For MgHgH3F (Amm2), the pressure is sought at which the lattice parameter c equals 6.85 Å within a tolerance of 0.02 Å. The lattice parameter c is calculated with PBE using the unnamed code. Calculations are available only at 0, 2, 4 and 8 GPa.

The first run, at 0 GPa, gives 7.34 Å. Pressure usually shortens the lattice parameters, as is known. As the value so far is too high, the search continues with 4 GPa, which produces 7.02 Å. A linear estimate from the last two runs places the target at about 6.1 GPa. The run is made at 8 GPa, the nearest available setting, and gives 6.85 Å. The value is thus close enough to the target of 6.85 Å, and the search concludes.